Target mean nearest-neighbour distance of GeSn4Se5S5 (P3m1): scan over biaxial strain in the (0001) plane

The question was at which biaxial strain in the (0001) plane the mean nearest-neighbour distance of GeSn4Se5S5 (P3m1) would come to 2.6063 Å, with a tolerance of 0.0020 Å. Calculations with PET-OMat-S+D3(BJ) in UPET were used to answer it. Only the settings -4.5, -3, -1.5 and 0 % were accessible to the calculations.

At 0 %, the first calculation gave 2.6206 Å. The value at that point was too high. Since stretching a crystal usually moves its atoms apart, the next run used −3 %, which gave 2.5898 Å. From the last two runs, a linear estimate placed the target near −1.4 %. We used the closest available setting, −1.5 %, and obtained 2.6049 Å. This was close enough to the target, and we stopped the search at that point.